Goal: find the biaxial strain in the (001) plane at which the volume per atom of Sc5Al3N8 (Pm) reaches 10.13 Å³, within 0.02 Å³. Calculations with PET-OMat-S in UPET are used to answer this. Only -2.4, -1.6, -0.8 and 0 % are available as settings for the runs.

The search starts at 0 %, which gives 10.41 Å³.

Current result is too high, and stretching a crystal usually gives it more volume. That points to -1.6 %, which comes out at 10.14 Å³.

That is within tolerance, so the search stops here.